### TaP (I4_1md): finding the right strain along [110] under uniaxial stress for a target mean nearest-neighbour distance

We want the mean nearest-neighbour distance of TaP (I4_1md) at 2.520 Å, within 0.001 Å, and need the strain along [110] under uniaxial stress that gets us there. Method: r2SCAN, program: VASP. The available settings are limited to -0.8, 0, +0.8 and +1.6 %, and the answer must be sought among these.

We started at 0 % and got 2.526 Å.

With the value too high and knowing that stretching a crystal usually moves its atoms apart, we step over to −0.8 %. That run gives 2.520 Å.

This falls within the tolerance of the target, and the search ends after two runs.